## Finding the biaxial strain in the (001) plane that gives Ta2O5 (C2/m) a wanted volume per atom

The question here concerns Ta2O5 (C2/m): what biaxial strain in the (001) plane brings its volume per atom to 13.01 Å³, give or take 0.01 Å³? Calculations with LDA, carried out in Quantum ESPRESSO, provide the answer. For this question we are restricted to runs at -1.5, -1, -0.5 and 0 %.

At 0 %, the initial run gives a value of 13.12 Å³. The result up to this point is too high. It is known that stretching a crystal usually gives it more volume, so the setting has to be shifted accordingly, and with −1 % the calculation gives 13.01 Å³. After two runs, the setting −1 % gives 13.01 Å³, which satisfies the target of 13.01 Å³.